## Locating a chosen electron affinity within films with (11-20) faces

To find which of 12 films with (11-20) faces has an electron affinity of 3.77 eV within 0.10 eV, I calculated the candidates one by one with vdW-DF-cx in SIESTA. I took the geometries from a prior relaxation with PBE. From earlier calculations, I have the following values of band gap for the candidates.

\begin{tabular}{lrrr}
\hline
candidate & crystal structure & film & band gap (eV) \\
\hline
Al3Ga2N5(11-20) & – & 8 Å, Ga at the surface & 2.358 \\
AlN(11-20) & wurtzite & 9.4 Å & 3.009 \\
BaSrO2(11-20) & R-3m & 9.6 Å & 1.726 \\
GaInN2(11-20) & R3m & 5.1 Å & 0.563 \\
CdHgSeS(11-20) & P3m1 & 4.3 Å & 2.073 \\
Ga2InAs3(11-20) & P3m1 & 6.3 Å & 0.478 \\
GaInSb2(11-20) & P3m1 & 6.8 Å & 0.592 \\
Sc2Al3N5(11-20) & – & 8 Å, Sc at the surface & 2.297 \\
CsRbICl(11-20) & R3m & 7.7 Å & 3.585 \\
Ga3AsP2(11-20) & P3m1 & 7.9 Å & 1.196 \\
ZnBe3Te2S2(11-20) & R3m & 9.6 Å & 1.828 \\
Zn2CdHgS4(11-20) & P3m1 & 10.0 Å & 1.671 \\
\hline
\end{tabular}

To choose among the candidates, I relied on earlier results for films with (11-20) faces: in these, the electron affinity is mostly smaller where the band gap is larger.

The first candidate is GaInSb2(11-20), whose electron affinity comes out as 4.24 eV.

Because this is too high, I picked Ga3AsP2(11-20) next, with a larger band gap (1.196 eV). The calculation yields 3.94 eV.

A straight line through the last two results puts the target at a band gap of about 1.538 eV. Of the remaining candidates, Zn2CdHgS4(11-20) comes nearest (1.671 eV), and it gives 4.05 eV.

The result for Zn2CdHgS4(11-20) moved away from the target, contrary to the rule of thumb, so the band gap is clearly not the only factor. I continued the search from here. Since the result exceeds the target, the next candidate has a larger band gap. I took ZnBe3Te2S2(11-20) (1.828 eV) and obtained 3.67 eV.

The search therefore ends here, with this crystal as the one sought.